At which biaxial strain in the (0001) plane does the in-plane stress of TaNbCo4 (P-3m1) come to 7.62 GPa, within 0.80 GPa? This is answered with calculations in VASP 6.6.1, using PBE. We can run calculations at the following settings only: -2, -1, +1 and +2 %.

The first setting tried is -1 %. The calculation gives -4.06 GPa.

At this point the value is too low. The relevant fact is that more stretching needs more tensile stress. This points to +2 % as the next setting. The run gives 7.34 GPa. The result lies within the tolerance. The search took two runs in total.